The aim is to find, among 12 crystals of space group P3m1 that contain carbon, one with a density of 8.8 g/cm³, within 0.1 g/cm³. We calculate the density for one candidate at a time with MACE-MPA-0 in MACE. The table below gives the known mean atomic mass of each candidate.

```
candidate   mean atomic mass (u)
ZrWC2                         75
TaW2Mo2C5                     80
CdGeCO                        53
NbGeSnC                       74
HfV2CN2                       53
TaGeSnC                       96
TiMo3CN3                      49
VGeSnC                        64
SiC2                          17
Zr3Nb3C4                      60
Nb4MoCN4                      54
Ti3Cr3C2N4                    32
```

In earlier results for crystals of space group P3m1 that contain carbon, the ones with a higher mean atomic mass have mostly had a higher density too. We use this to pick the next candidate.

1. A first calculation for TaW2Mo2C5 gives a density of 12.6 g/cm³.
2. That is too high, so next comes a crystal with a lower mean atomic mass: TiMo3CN3, at 49 u. It gives 8.0 g/cm³.
3. A linear estimate from the last two results points to a mean atomic mass of about 54 u. The closest remaining candidate is Nb4MoCN4, at 54 u, and it gives 8.2 g/cm³.
4. Too low. We move to a higher mean atomic mass and try Zr3Nb3C4 (60 u), which gives 6.8 g/cm³.
5. Zr3Nb3C4 didn't behave as the rule of thumb suggests, and the result drifted from the target. Other factors besides the mean atomic mass matter here, and we keep going. Since that is too low, we pick NbGeSnC, whose mean atomic mass is higher at 74 u. Its result is 6.6 g/cm³.
6. That went the wrong way: NbGeSnC is further from the target, which shows that the mean atomic mass doesn't decide everything. We carry on. Since that is too low, we pick ZrWC2, whose mean atomic mass is higher at 75 u. Its result is 8.8 g/cm³.

This is the crystal the search was after, found after six runs.